Goal: find a crystal among 9 crystals that contain lithium with an electronic permittivity of 2.47 ± 0.05. Each candidate gets its own PBE run in VASP.

Earlier calculations give the band gap of every candidate, listed below.

| candidate | structure | band gap (eV) |
|---|---|---|
| Li8Ge2SO7 | Pm | 2.827 |
| Sr2Li2Mg2O5 | P-3m1 | 3.245 |
| LiSbO3 | R-3 | 2.824 |
| Na7LiO4 | P-43m | 2.083 |
| Li7AgO4 | P-43m | 2.409 |
| LiAgF2 | R-3m | 1.861 |
| Li2NbAsO6 | R3 | 2.820 |
| NaLiMgC2O6 | R3 | 4.218 |
| KLiSO4 | P6_3 | 5.355 |

Earlier results for crystals that contain lithium show that those with a larger band gap mostly have a lower electronic permittivity. That guides which candidate to try.

Candidate 1 is Sr2Li2Mg2O5, with an electronic permittivity of 3.60. That's too high, so next is a crystal with a larger band gap: KLiSO4, at 5.355 eV. It gives 2.22. That's too low, so next is a crystal with a smaller band gap: NaLiMgC2O6, at 4.218 eV. It gives 2.48. This crystal fits the target of 2.47. The search ends here.